This section asks one question. What biaxial strain in the plane normal to [001] gives MoSi2 (P6_222) a band gap of 0.16 eV, within 0.01 eV? Runs with r2SCAN in the unnamed code settle it. We can compute results at -4.86, -4.7, -3.6, -2.29 and 0 %, and at no other setting.

The search begins at -2.29 %, with a result of 0.24 eV. This value is too high. With only one run, the direction is open. A second run at -4.7 % gives 0.39 eV.

By a linear estimate from the last two runs, the target lies near -1.00 %. The closest setting is 0 %. Its result is 0.16 eV. The result lies within the tolerance. No further runs are needed.

The runs are collected below in the order in which they were done.

| strain (%) | band gap (eV) |
|---|---|
| -2.29 | 0.24 |
| -4.7 | 0.39 |
| 0 | 0.16 |